The task was to find the biaxial strain in the plane normal to [001] at which the pressure of ScAl3 (Cu3Au type) reached 4.0 GPa, within 0.2 GPa. This was determined with LDA calculations in the unnamed code. No runs could be made outside the settings -3, -2.4, -1.8, -1.2 and -0.6 %.

The first run, at -0.6 %, gave 0.9 GPa. The last result was too low. The next setting, -1.2 %, was chosen on the side indicated by the fact that stretching a crystal lowers the pressure in it. It gave 1.9 GPa.

A linear estimate from the last two results put the target at about -2.46 %. The run was made at -2.4 %, the closest setting, and gave 4.0 GPa. The result met the target of 4.0 GPa within the tolerance, so no further runs were made.